This section finds the biaxial strain in the (10-10) plane giving Si4SnC5 (R3m) an in-plane stress of 3.3 GPa, within 0.7 GPa, using PET-MAD-S 1.6 calculations in UPET. The data set contains runs at -1.5, -0.75, +0.75 and +1.5 % and at no other settings.

The first run, at −1.5 %, gives −7.4 GPa. Value so far: too low. Physically, more stretching needs more tensile stress. The search therefore moves to +0.75 %, with the result 3.5 GPa. That lies within the tolerance, so no further runs are made. Interpolation between runs places exactly 3.3 GPa at about +0.709 %.